The search covers 8 crystals with the cubic perovskite structure that contain oxygen and looks for a lattice parameter a of 4.193 Å within 0.010 Å. Each candidate is calculated in turn with LAK in VASP 6.6.1. The mean atomic mass is available for all candidates beforehand:

| candidate | mean atomic mass (u) |
|---|---|
| KNbO3 | 36.0 |
| BaGeO3 | 51.6 |
| TiBiO3 | 61.0 |
| LiNbO3 | 29.6 |
| LaAlO3 | 42.8 |
| AlInO3 | 38.0 |
| LaFeO3 | 48.6 |
| PbZrO3 | 69.3 |

In earlier results on crystals with the cubic perovskite structure that contain oxygen, mean atomic masses and lattice parameters a mostly rise together, a higher mean atomic mass going with a larger lattice parameter a. The search relies on this.

BaGeO3 comes first and gives 3.971 Å. To raise the result, PbZrO3 is tried, with a higher mean atomic mass of 69.3 u. It gives 4.193 Å. This is the crystal being looked for. The search ends after two runs.